**Setting the uniaxial stress of FeCoNiPd (Pmmm) by adjusting the strain along [010] under uniaxial stress**

Target: a uniaxial stress of 4.973 GPa for FeCoNiPd (Pmmm), within 0.500 GPa. The strain along [010] under uniaxial stress is varied in PBEsol runs with Quantum ESPRESSO 7.5. Runs are possible only at -3, -1.5, +1.5 and +3 %.

The first run, at +1.5 %, gives 2.281 GPa. More stretching needs more tensile stress. With the current value too low, the next setting is +3 %, which yields 4.901 GPa. This meets the target of 4.973 GPa within tolerance, and no further runs are needed.